## Selecting from crystals of space group R3m by minimum optical phonon frequency

Goal: among 9 crystals of space group R3m, find one with a minimum optical phonon frequency of 75.4 cm⁻¹ within 5.0 cm⁻¹. Each candidate is calculated in turn with PET-MAD-S 1.6 using UPET. Known values of the mean nearest-neighbour distance, from earlier calculations, for each candidate:

```
candidate	mean nearest-neighbour distance (Å)
AlB4As2P3	2.03
In5BiSb3P	2.76
GaIn6Sb7	2.79
LiCuIBr	2.54
TiAlWC	2.27
ZrSi4GeN8	1.86
Ge4Pb7C3	2.50
AlGa4As2P3	2.38
ZrSiC2	1.97
```

Among crystals of space group R3m, earlier results show that a larger mean nearest-neighbour distance mostly goes with a lower minimum optical phonon frequency, and the choice follows this.

First up: TiAlWC, with a minimum optical phonon frequency of 159.5 cm⁻¹. That is too high, so a crystal with a larger mean nearest-neighbour distance is next: GaIn6Sb7, whose mean nearest-neighbour distance is 2.79 Å. It gives 21.5 cm⁻¹. From the last two results, a straight line points to a mean nearest-neighbour distance near 2.59 Å. Running LiCuIBr, at 2.54 Å, gives 32.0 cm⁻¹. Too low. Turning to a smaller mean nearest-neighbour distance, the next candidate is AlGa4As2P3 (2.38 Å), which gives 48.1 cm⁻¹. Search closed without a match. Based on the results so far and the rule guiding the search, the wanted crystal should have a mean nearest-neighbour distance between 2.27 Å and 2.38 Å, but no untried candidate falls in that range. The closest result was that of AlGa4As2P3, at 48.1 cm⁻¹.